## The pressure at which W4SeS7 (P3m1) attains a chosen lattice parameter a

The aim here is to find the pressure at which W4SeS7 (P3m1) has a lattice parameter a of 3.163 Å to within 0.001 Å. We address this with PBE+D3(BJ) in GPAW 26.7.0. Runs are available at 0, 0.5, 1 and 2 GPa and at no other settings.

Our first calculation was done at 0 GPa. It yields 3.168 Å.

The value so far is too high. Since pressure usually shortens the lattice parameters, the next run moved to 0.5 GPa, which gave 3.163 Å. This meets the target of 3.163 Å within the tolerance, which concludes the search.